**Finding the biaxial strain in the (0001) plane that gives Zn2CdHgS4 (P3m1) a target density**

Task: find the biaxial strain in the (0001) plane at which the density of Zn2CdHgS4 (P3m1) reaches 5.054 g/cm³, within 0.010 g/cm³. Each run calculates the density with PBE in GPAW. Each run must use one of the following settings: -2, -1, 0, +1 and +2 %.

The search starts at 0 % with a result of 5.118 g/cm³. With the value too high, the search moves toward +2 % because stretching a crystal usually lowers its density. That run gives 4.988 g/cm³. Drawing a straight line through the last two runs puts the target at about +1.0 %. The run at +1 %, nearest to it, gives 5.052 g/cm³. That is close enough to 5.054 g/cm³, and no further runs are made.